Searching crystals that contain gallium for a given density

Which of 11 crystals that contain gallium has a density of 6.589 g/cm³, within 0.100 g/cm³? I calculate the density with PBEsol in VASP, one candidate at a time.

Below is the mean atomic mass of all candidates, known before the search.

| candidate | structure | mean atomic mass (u) |
|---|---|---|
| Ga3InTl2P6 | P-4m2 | 76.5 |
| Ga8As5P3 | Amm2 | 64.1 |
| BaSrVGaO6 | F-43m | 44.2 |
| GaTe | rock salt | 98.7 |
| GaAlSb2 | F-43m | 85.1 |
| GaIn2SbAs2 | Cm | 95.2 |
| Al3GaAs2N2 | R3m | 41.1 |
| TiGaNiRu | P4mm | 69.3 |
| SrGaSn | P6_3/mmc | 92.0 |
| Al9Ga2InN12 | P31m | 27.7 |
| V2GaInO8 | P2 | 34.5 |

In earlier results for crystals that contain gallium, the mean atomic mass and the density mostly rise together: a higher mean atomic mass usually means a higher density. I let this guide the search.

I begin the search with SrGaSn and obtain 5.565 g/cm³.

This is too low, so I take a crystal with a higher mean atomic mass next: GaTe, whose mean atomic mass is 98.7 u. It gives 6.700 g/cm³.

By a straight line through the two latest results, the target should lie at a mean atomic mass near 98.0 u. The remaining crystal closest to this is GaIn2SbAs2 (95.2 u). Its result is 5.593 g/cm³.

At this point I have to report that the search found nothing. From the rule I followed and the results collected, the mean atomic mass of the wanted crystal should lie between 95.2 u and 98.7 u. No candidate still on my list has a mean atomic mass in that range. For comparison, the closest result was GaTe's, 6.700 g/cm³.